**Selecting from crystals of space group Fm-3m by shear modulus**

Among 11 crystals of space group Fm-3m, one with a shear modulus of 49.7 GPa (tolerance 4.0 GPa) is sought. Candidates are calculated one after the other with PBEsol in GPAW 26.7.0. Earlier calculations provide the volume per atom for every candidate, as summarised below.

| candidate | volume per atom (Å³) |
|---|---|
| Li8I7Cl | 24.81 |
| K2NaInF6 | 15.76 |
| Cs2NaInF6 | 17.45 |
| Rb2NaInF6 | 16.34 |
| K2InAgCl6 | 26.96 |
| Ba2YNbO6 | 14.87 |
| Zn6Mo | 15.54 |
| K2NbSbO6 | 12.51 |
| Cs2CrF6 | 19.47 |
| Na3Sb | 25.76 |
| SrMgTi2O6 | 11.46 |

Since earlier results for crystals of space group Fm-3m show that a larger volume per atom mostly goes with a lower shear modulus, the volume per atom serves as a guide in this search.

We start with Cs2NaInF6, which gives 20.0 GPa. Since the value is too low, the next candidate is K2NbSbO6, with a smaller volume per atom of 12.51 Å³. Its result is 120.0 GPa. Following a straight line through the last two results, the target should lie near a volume per atom of 15.98 Å³. The closest remaining candidate, K2NaInF6 at 15.76 Å³, gives 22.6 GPa. From a linear estimate through the last two results, the target lies near a volume per atom of 14.86 Å³. The closest remaining candidate is Ba2YNbO6, at 14.87 Å³, which gives 84.2 GPa. This is too high, so a crystal with a larger volume per atom is next: Zn6Mo, whose volume per atom is 15.54 Å³. It gives 50.3 GPa. This is the crystal that was looked for, so the search ends here.